**Adjusting uniaxial strain along z to reach a specified energy above the undeformed crystal in Ge (diamond)**

For Ge (diamond), the uniaxial strain along z is varied until the energy above the undeformed crystal comes to 8.6 meV/atom, within 0.4 meV/atom. The calculations use r2SCAN in the unnamed code. Only the settings -3, -2.5, -2, -1.5, -1 and −0.5 % are available for runs.

A first calculation at −1 % yields 0.9 meV/atom. The energy rises as the crystal is deformed further. With the value too low, −1.5 % is the next setting, and it yields 2.1 meV/atom. The last step went in the right direction but not far enough. The next run, at −2 %, goes further and gives 3.7 meV/atom. Not yet far enough. The search continues to −2.5 %, where the result is 5.8 meV/atom. Still short of the target in the same direction, so the next run is at −3 %. It gives 8.4 meV/atom. This is within the tolerance, and the search ends after five runs.